We want to find the biaxial strain in the (001) plane at which SiGe (zinc blende) has a band gap of 0.46 eV, allowing 0.01 eV either way. Each run is a calculation with WC in FLEUR MaX-R8.1. Before these calculations, the crystal structures had been relaxed with a different method, PBEsol. Runs are available at -1.5, -1, -0.5 and 0 % and at no other settings.

Starting at -1.5 %, the calculation returns 0.29 eV. The value from the first run, made at the end of the range, is too low. The remaining settings all lie on one side, so -0.5 % comes next. It yields 0.41 eV.

A linear estimate from the last two runs points to about -0.08 %. The nearest setting available is 0 %, and there the result is 0.46 eV. This result is close enough to the target, so the search stops after three runs.